We look for the pressure that gives NaIn2AgS4 (C2/m) a mean nearest-neighbour distance of 2.643 Å, within 0.001 Å. Each run is a PBEsol calculation in GPAW 26.7.0. Runs were possible at a fixed set of settings only. These were 0, 1, 2 and 3 GPa.

We start at 2 GPa. The result is 2.640 Å.

The search tries 1 GPa next and gets 2.647 Å. The reason for this choice is simple. The value was too low, and pressure usually brings the atoms closer together. Between 1 GPa and 2 GPa there are no other settings to try. Their results fall on either side of 2.643 Å, but neither is close enough. The nearer one is 2 GPa, which gives 2.640 Å. A straight line between the two results crosses the target at about 1.6 GPa.